In this section I look for the thickness of a film with (10-10) faces that brings the ionisation energy of Sr2MgH6 (P-3m1) to 2.785 eV, within 0.004 eV, with calculations done in VASP at the PBEsol level. Only the settings 4.7, 9.4, 14.1 and 18.7 Å were available for the runs.

The first run, at 9.4 Å, gives 2.773 eV. This is too low, and one run alone does not show which way to go, so a second run was made at 14.1 Å, which gives 2.783 eV. That is within the tolerance, so this run concluded the search.